### Which of the films with (11-20) faces has the wanted surface energy

Problem: which of the 13 films with (11-20) faces has a surface energy of 0.73 J/m², to within 0.04 J/m²? The surface energy is calculated with SevenNet-l3i5+D3(BJ) in SevenNet, one candidate at a time. The candidates and their mean nearest-neighbour distances, as found in earlier calculations, are given in the table.

| candidate | crystal structure | film | mean nearest-neighbour distance (Å) |
|---|---|---|---|
| MgCdSeS(11-20) | R3m | 4.2 Å | 2.4450 |
| AlGa2N3(11-20) | P3m1 | 7.9 Å | 1.8804 |
| KSrCO3F(11-20) | P-6m2 | 7.8 Å | 1.8338 |
| Al2In3As3P2(11-20) | R3m | 8.3 Å | 2.4687 |
| BaAgBi(11-20) | P6_3/mmc | 7.4 Å | 3.0426 |
| AlInCdO4(11-20) | R3m | 5.0 Å | 1.9574 |
| GaAlP2(11-20) | R3m | 7.8 Å | 2.3299 |
| Li2TaNbO6(11-20) | R-3 | 7.7 Å | 1.9389 |
| GaInAsP(11-20) | R3m | 8.3 Å | 2.4209 |
| Zn3CdO4(11-20) | P3m1 | 6.7 Å | 1.9577 |
| InCuO2(11-20) | P6_3/mmc | 8.3 Å | 1.9093 |
| CuScO2(11-20) | P6_3/mmc | 4.8 Å | 1.8830 |
| CdS(11-20) | wurtzite | 8.4 Å | 2.4943 |

Earlier results suggest that, for films with (11-20) faces, a larger mean nearest-neighbour distance usually comes with a lower surface energy, so we choose accordingly.

The calculation for AlGa2N3(11-20), taken first, gives 2.28 J/m².

Too high. We therefore take BaAgBi(11-20), whose mean nearest-neighbour distance is larger (3.0426 Å), and obtain 0.72 J/m².

We have found the crystal matching 0.73 J/m², after two runs.